Using VASP with PBEsol, I determine at which pressure the minimum direct gap of CdSe (wurtzite) is 0.764 eV, to within 0.010 eV. The set of settings I can compute is fixed to 0, 2, 4, 6 and 8 GPa, and no other setting can be checked.

Run 1 is at 6 GPa. It gives 0.717 eV.

The result falls short of the target. To see which way to move, I make a second run at 8 GPa, which gives 0.762 eV. The target of 0.764 eV is reached at 8 GPa, with 0.762 eV. This concludes the search after two runs.